Searching crystals that contain silicon for a wanted minimum direct gap

We look for a minimum direct gap of 1.7 eV, to within 0.1 eV, among 12 crystals that contain silicon, calculating the candidates one by one with optB86b-vdW in VASP 6.6.1. We took the crystal structures as relaxed beforehand with r2SCAN.

The mean atomic mass of each candidate is already known and is listed below.

<table>
<tr><th>candidate</th><th>structure</th><th>mean atomic mass (u)</th></tr>
<tr><td>HfSiO4</td><td>R-3m</td><td>45</td></tr>
<tr><td>SiGe5</td><td>P3m1</td><td>65</td></tr>
<tr><td>Si7Ge</td><td>R3m</td><td>34</td></tr>
<tr><td>Si5SnC6</td><td>P3m1</td><td>28</td></tr>
<tr><td>Zr3SiO8</td><td>P2/m</td><td>36</td></tr>
<tr><td>Si3SnO8</td><td>P1</td><td>28</td></tr>
<tr><td>HfSi2GeO8</td><td>Pmmm</td><td>36</td></tr>
<tr><td>SiO2</td><td>P6_222</td><td>20</td></tr>
<tr><td>Si2GeSnO8</td><td>Pmmm</td><td>31</td></tr>
<tr><td>Ti2Pt2SiGe</td><td>R3m</td><td>98</td></tr>
<tr><td>Si5GeC6</td><td>P3m1</td><td>24</td></tr>
<tr><td>Si5SnC6</td><td>Cm</td><td>28</td></tr>
</table>

Within crystals that contain silicon, earlier results show the mean atomic masses and minimum direct gaps mostly moving in opposite directions, with a higher mean atomic mass usually meaning a smaller minimum direct gap. This is what guides our choice. Ti2Pt2SiGe goes first, with a minimum direct gap of 1.2 eV. To bring the result up, we choose SiGe5, whose mean atomic mass is lower at 65 u. The calculation gives 0.3 eV. The result for SiGe5 moved away from the target, against the rule of thumb, so the mean atomic mass is not all that counts. We carry on with the search. To bring the result up, we choose HfSiO4, whose mean atomic mass is lower at 45 u. The calculation gives 1.7 eV. This is the crystal we were looking for, and the search ends here.